Among 10 crystals of space group Cmcm, we look for a degree of spin polarisation near the Fermi level of 33 % within 3 %. Candidates are run one after another with PBEsol in the unnamed code. Below, every candidate appears with its known mean atomic mass.

\begin{tabular}{lr}
\hline
candidate & mean atomic mass (u) \\
\hline
YMn2GeC & 57 \\
CsCuBrCl2 & 69 \\
SrFeTeO & 72 \\
MnPbO2 & 74 \\
FeCo2 & 58 \\
FeCo3Ge & 61 \\
CoCu3 & 62 \\
SrMnTeO & 72 \\
SrCuO2 & 46 \\
ZrCoH3 & 31 \\
\hline
\end{tabular}

Guiding the search is a trend seen earlier in crystals of space group Cmcm, whose members with a higher mean atomic mass mostly show a higher degree of spin polarisation near the Fermi level.

A first run on CoCu3 yields 59 %. With the result too high, we turn to SrCuO2, which has a lower mean atomic mass (46 u). Result: 1 %. The linear estimate from the last two results is a mean atomic mass of about 55 u. YMn2GeC, with 57 u, is nearest among those left and gives 2 %. With the result too low, we turn to FeCo3Ge, which has a higher mean atomic mass (61 u). Result: 33 %. The search is therefore over: this crystal meets 33 %.